### Zn3AlInO6 (R3m): finding the pressure that gives the wanted mean nearest-neighbour distance

We want the mean nearest-neighbour distance of Zn3AlInO6 (R3m) to be 1.9910 Å, give or take 0.0020 Å. The setting we change is the pressure. Each run is a PET-OMat-S calculation in UPET 0.3.1. The calculations can be done at 0, 2.5, 5, 7.5 and 10 GPa. No other settings are available.

Our first setting is 0 GPa. It gives 2.0027 Å. The last value was too high. Since pressure usually brings the atoms closer together, the right move is toward 5 GPa. The result there is 1.9796 Å. A straight line through the last two points meets the target at roughly 2.5 GPa. So we try 2.5 GPa next. The result is 1.9918 Å. This is close enough to the target of 1.9910 Å, and we stop after three runs.